Which of 10 crystals of space group P3m1 that contain germanium has a density of states near the Fermi level of 0.36 states/eV per atom, within 0.02 states/eV per atom? The density of states near the Fermi level is calculated one candidate at a time with PBEsol in VASP.

The volume per atom of each candidate is known from earlier calculations:

| candidate | volume per atom (Å³) |
|---|---|
| GePb5 | 37.871 |
| BeGeBi2 | 27.512 |
| NbCrGe | 15.351 |
| ZrHfGeSe6 | 21.413 |
| TiGeSnC | 18.231 |
| WMoSiGe | 15.091 |
| Co2Ni2SiGe | 10.841 |
| NbGaGeC | 15.912 |
| Ge3SnPb4 | 32.941 |
| Co2Ni2GeSn | 12.271 |

The choice is guided by earlier results for crystals of space group P3m1 that contain germanium. In these, the density of states near the Fermi level is mostly lower where the volume per atom is larger.

NbGaGeC is calculated first. The density of states near the Fermi level is 0.44 states/eV per atom. Too high. Next is TiGeSnC, whose volume per atom is larger at 18.231 Å³. The result is 0.70 states/eV per atom. Contrary to the rule of thumb, the result for TiGeSnC moved away from the target. The volume per atom is not the only factor here. We go on. To bring the value down, a crystal with a larger volume per atom is chosen. This is Ge3SnPb4 (32.941 Å³), which gives 0.31 states/eV per atom. The result falls short of the target. We move to BeGeBi2, with a smaller volume per atom of 27.512 Å³, and get 0.19 states/eV per atom. For BeGeBi2, the value moved the wrong way. The volume per atom is therefore not the only factor. The search goes on. To bring the value up, a crystal with a smaller volume per atom is chosen. This is ZrHfGeSe6 (21.413 Å³), which gives 0.37 states/eV per atom. This crystal matches the target. No further candidates are needed.